**Target density for Zn2CdTe3 (C222_1), varying the biaxial strain in the (100) plane**

This search looks for the biaxial strain in the (100) plane that brings the density of Zn2CdTe3 (C222_1) to 5.616 g/cm³, within 0.006 g/cm³, using r2SCAN in GPAW. Runs are possible only at 0, +0.75, +1.5 and +2.25 %.

First run at +0.75 % gives 5.667 g/cm³. Stretching a crystal usually lowers its density. With the current value too high, that points to +1.5 %, which gives 5.633 g/cm³. Not far enough yet. The next run, further along at +2.25 %, gives 5.602 g/cm³. Search ends without a match. 5.616 g/cm³ lies between the results of the neighbours +1.5 % and +2.25 %, yet both miss the tolerance. +2.25 % comes closest at 5.602 g/cm³, and linear interpolation puts the target near +1.91 %.